Among 8 films with (010) faces, the search looks for one with a band gap of 0.568 eV, within 0.090 eV. Each candidate is calculated separately with r2SCAN in the unnamed plane-wave code. Earlier calculations give the mean nearest-neighbour distance of each candidate, listed below.

```
candidate       crystal structure    film  mean nearest-neighbour distance (Å)
W3Mo2(010)                   Fmmm   8.9 Å                               2.6724
CuWO4(010)                   P2/c  16.6 Å                               1.8481
Y2Sc3AlN6(010)               C2/m  14.6 Å                               2.1585
NbWMo2(010)                  Cmm2   6.8 Å                               2.7075
TiGeO4(010)                  Cmmm   6.4 Å                               1.8389
AlBN2(010)                 Pmc2_1  15.1 Å                               1.6570
Ba3P4(010)                   Fdd2  18.3 Å                               2.6498
LuRuB4(010)                  Pbam  17.1 Å                               1.9500
```

In films with (010) faces, the band gap is mostly smaller when the mean nearest-neighbour distance is larger, as earlier results show. The search uses this trend to pick candidates. The search starts with W3Mo2(010), which gives 0.000 eV. To raise the result, the search moves to a smaller mean nearest-neighbour distance, choosing Ba3P4(010) (2.6498 Å). Its result is 0.618 eV. The result is close enough to the target, and the search stops at this crystal.